Search over strain along [0001] under uniaxial stress for the mean nearest-neighbour distance of PbTe (NiAs type)

Target: a mean nearest-neighbour distance of 3.2405 Å for PbTe (NiAs type), within 0.0006 Å. Setting varied: strain along [0001] under uniaxial stress. Method: PBEsol in ABINIT. The data set covers -2, -1, 0, +1 and +2 % and no other settings.

We start at 0 %. This gives 3.2433 Å.

The last value was too high. It is known that stretching a crystal usually moves its atoms apart. The next run therefore uses -1 %, and the result is 3.2402 Å.

This matches the target of 3.2405 Å within the tolerance. The search stops after two runs.